ScInCdO4 (R3m): volume per atom against biaxial strain in the (11-20) plane

For ScInCdO4 (R3m), the volume per atom is to be brought to 13.551 Å³ within 0.010 Å³ by choosing the biaxial strain in the (11-20) plane. Runs use PBEsol in VASP 6.6.1. Calculations are limited to -3, -2, -1 and 0 %.

The first run, at 0 %, gives 13.742 Å³. The value so far is too high. Since stretching a crystal usually gives it more volume, the next setting is −1 %, on the side this points to. It gives 13.641 Å³. A straight line through the two latest points meets the target at roughly −1.9 %. Next is −2 %, the nearest available, giving 13.546 Å³. This is close enough, and the search ends.